We look for a band gap of 1.55 eV, within 0.10 eV, among 11 crystals that contain tin. The candidates are calculated one after the other with PBE, run in GPAW 26.7.0. The crystal structures were relaxed beforehand with LDA, a different method from the one used for these values.

Each candidate comes with a known mean atomic mass, as listed here.

```
candidate           mean atomic mass (u)
In2Cd3SnO8 (Cm)                    58.11
Pd2GeSn (Pmn2_1)                  101.05
AuSn2 (fluorite)                  144.80
SnO2 (P3_121)                      50.24
HfSnN2 (Ima2)                      81.30
Ge2SnO6 (C222)                     40.00
Hf2GeSnO8 (Immm)                   56.36
Pt3SnS4 (Pmmm)                    104.02
CoNi3Sn8 (P4/mmm)                  98.72
NbSnPb2O6 (P4/mmm)                 72.20
Ba2TiSnO6 (P4/mmm)                 53.72
```

We can make use of earlier results for crystals that contain tin. In those, the mean atomic mass and the band gap mostly move in opposite directions, so a higher mean atomic mass points to a smaller band gap.

Our first calculation is for Pd2GeSn. The band gap is 0.00 eV. That is too low, so next we pick a crystal with a lower mean atomic mass: In2Cd3SnO8, at 58.11 u. It gives 0.26 eV. The value is below the target. We therefore choose Ge2SnO6, which has a lower mean atomic mass of 40.00 u, and obtain 2.77 eV. A linear estimate from the last two results points to a mean atomic mass of about 48.80 u. Among the remaining crystals, SnO2 is closest at 50.24 u, and it yields 1.59 eV. That is close enough to 1.55 eV, and the search ends with this crystal.